**A target mean nearest-neighbour distance among crystals of space group F-43m**

Target: a mean nearest-neighbour distance of 1.95 Å, within 0.03 Å, among 15 crystals of space group F-43m. Candidates are computed one by one using AM05 in SIESTA. Each candidate with its known mean atomic mass:

| candidate | mean atomic mass (u) |
|---|---|
| CdHgS2 | 94 |
| NaLiTi4O8 | 25 |
| SrMgHfTiO6 | 43 |
| Li2CuGe | 38 |
| CsLiCrO4 | 37 |
| Al5AuS8 | 42 |
| HfSiO4 | 45 |
| TiAgPtRu | 113 |
| Li2AuBi | 105 |
| TaTeS | 114 |
| BaMgHfTiO6 | 48 |
| ZnAl4CdO8 | 30 |
| CsLiMoO4 | 43 |
| KCaZrTaO6 | 45 |
| CsLiWO4 | 55 |

For crystals of space group F-43m, earlier results mostly pair a higher mean atomic mass with a larger mean nearest-neighbour distance, and this guides the search. For SrMgHfTiO6, the first candidate, the result is 2.12 Å. Too high. Next is ZnAl4CdO8, with the lower mean atomic mass of 30 u, giving 1.95 Å. The search ends with ZnAl4CdO8: 1.95 Å, after two runs.